The question here is which biaxial strain in the (0001) plane gives WSe2 (P6_3/mmc) a minimum direct gap of 1.67 eV, within 0.02 eV, and we settled it with PBE+D3(BJ) calculations in GPAW 26.7.0. The available runs are restricted to -1.6, -0.8, 0, +0.8 and +1.6 %, and intermediate settings were not computed.

The first run, at 0 %, gives 1.57 eV. This is too low, and since one run does not show which way to go, we made a second run at +0.8 %, which gives 1.47 eV. By a linear estimate from the last two results the target lies near −0.80 %, so the next run was at −0.8 %, the closest available, giving 1.67 eV. That settles it: −0.8 % gives 1.67 eV, which meets the target.